Calculations with PBEsol in GPAW 26.7.0 are run on one candidate at a time to find which of 9 crystals that contain cobalt has a shear modulus of 150.9 GPa, within 4.0 GPa. The volume per atom of each candidate, from earlier calculations, is listed below.

```
candidate     structure  volume per atom (Å³)
Co3Mo        Cu3Au type                11.163
CoSi              P2_13                10.639
ScCo3C            Pm-3m                10.713
MnGaCo2         Heusler                11.306
TiCo3        Cu3Au type                11.238
AlGaCo     half-Heusler                14.741
CoSn          CsCl type                14.935
FeCo            WC type                 9.961
Al4Co3Os          Im-3m                11.998
```

The choice is guided by earlier results for crystals that contain cobalt: where the volume per atom is larger, the shear modulus is mostly lower.

First comes FeCo. Its shear modulus is 158.6 GPa. Above target. Next is ScCo3C, whose volume per atom is larger, at 10.713 Å³. It returns 109.4 GPa. By a linear estimate, the target corresponds to a volume per atom of about 10.079 Å³. Of the remaining candidates, CoSi is closest at 10.639 Å³. Its result is 126.2 GPa. Search closed without a match. On the results so far and the rule guiding the search, the wanted crystal should have a volume per atom between 9.961 Å³ and 10.639 Å³, but none of the untried candidates falls within that range. The nearest result was that of FeCo, at 158.6 GPa.